Calculations with PBE+D3 in VASP were used to find which of 8 crystals that contain chlorine has an effective electron mass of 0.138 mₑ, within 0.010 mₑ. We calculated one candidate at a time.

For each candidate, the band gap has been calculated previously. The values are collected below.

| candidate | structure | band gap (eV) |
|---|---|---|
| Cs2Sn2Br3Cl3 | Pmmm | 0.51 |
| CdCl2 | R-3m | 3.40 |
| K2BrCl | P4/mmm | 4.62 |
| Na3ClO | Pm-3m | 2.12 |
| Cd3Br2Cl2F2 | Fmmm | 2.21 |
| Cs2Sn2Br3Cl3 | P4mm | 0.54 |
| Cd3Cl4F2 | I4/mmm | 2.48 |
| Cs2BaPbCl6 | P4/mmm | 2.79 |

Among crystals that contain chlorine, a larger band gap mostly goes with a larger effective electron mass, according to earlier results. We use this to guide the search.

The first calculation, for Cs2BaPbCl6, gave 0.378 mₑ. With the result above the target, we turned to Cs2Sn2Br3Cl3 (P4mm), whose band gap of 0.54 eV is smaller. It yielded 0.134 mₑ. It is therefore the crystal that was looked for. The search required two runs.